Target: a formation energy of −0.5563 eV/atom, within 0.0400 eV/atom. Candidates: 8 crystals that contain calcium. Method: SCAN in GPAW 26.7.0, one candidate per run.

The volume per atom of the candidates, from earlier calculations, is listed below.

```
candidate                  volume per atom (Å³)
Ca2Zn2SeS3 (P3m1)                         25.56
Ca4GeBr4 (P-43m)                          35.33
CaMg2As2 (P-3m1)                          23.26
CaCdAsCl (P-6m2)                          28.34
CaCdAsI (P-6m2)                           34.36
CaIn2 (cubic Laves)                       26.31
CaGa2 (cubic Laves)                       20.35
CaLiH3 (cubic perovskite)                  9.38
```

Earlier results for crystals that contain calcium show that a larger volume per atom mostly goes with a lower formation energy. This guides the choice.

The search begins with Ca2Zn2SeS3, which gives −1.4373 eV/atom. Since the value is too low, we try CaLiH3. Its volume per atom of 9.38 Å³ is smaller. The result is −0.5626 eV/atom. The result is close enough to −0.5563 eV/atom, so this is the crystal looked for.